Searching lead-doped crystals for a wanted substitution energy

The goal here is to find, among 14 lead-doped crystals, one with a substitution energy of 2.817 eV, within 0.300 eV. Candidates were calculated one after another with PBE in Quantum ESPRESSO 7.5.

The distance to the site's neighbours of each candidate is known from earlier calculations and listed below.

| candidate | crystal structure | defect | mean distance to neighbours (Å) |
|---|---|---|---|
| Sr2HfTiO6 | I4/m | Pb-doped, cell of 30 atoms | 2.8759 |
| ZrHfCN | P4/mmm | Pb-doped, cell of 32 atoms | 2.4837 |
| Ti2NbAlRu4 | R-3m | Pb-doped, cell of 32 atoms | 2.9072 |
| ScNiSb | half-Heusler | Pb-doped, cell of 24 atoms | 2.7082 |
| Y2Sc3In2N7 | Imm2 | Pb-doped, cell of 28 atoms | 2.4948 |
| BiFeO3 | R3c | Pb-doped, cell of 30 atoms | 2.5720 |
| CaAlF5 | C2/c | Pb-doped, cell of 28 atoms | 2.2377 |
| Cd | hcp | Pb-doped, +2% biaxial strain in the (0001) plane, cell of 36 atoms | 3.2623 |
| Li2HfWO6 | R3 | Pb-doped, cell of 40 atoms | 2.3637 |
| InAgS2 | I-42d | Pb-doped, cell of 32 atoms | 2.8460 |
| AlInP2 | R3m | Pb-doped, cell of 28 atoms | 2.6963 |
| LiNbO3 | R-3 | Pb-doped, cell of 40 atoms | 2.4578 |
| CaPd2Ge2 | I4/mmm | Pb-doped, cell of 25 atoms | 2.8135 |
| TiTaSi2C4 | P3m1 | Pb-doped, cell of 32 atoms | 2.2343 |

For lead-doped crystals, previous calculations suggest a simple rule: where the distance to the site's neighbours is larger, the substitution energy is mostly lower. The next candidate is picked accordingly.

1. Starting with Pb-doped Cd, the calculated substitution energy is 0.034 eV.
2. Since the value is too low, the next candidate should have a smaller distance to the site's neighbours. That is Pb-doped Sr2HfTiO6, at 2.8759 Å, and it yields 4.191 eV.
3. A straight-line estimate through the last two results lands at a distance to the site's neighbours of about 3.0036 Å. Since Pb-doped Ti2NbAlRu4, at 2.9072 Å, is closest among the rest, it was run next and gave 2.813 eV.

So this is the crystal we were after, and no further candidates need checking.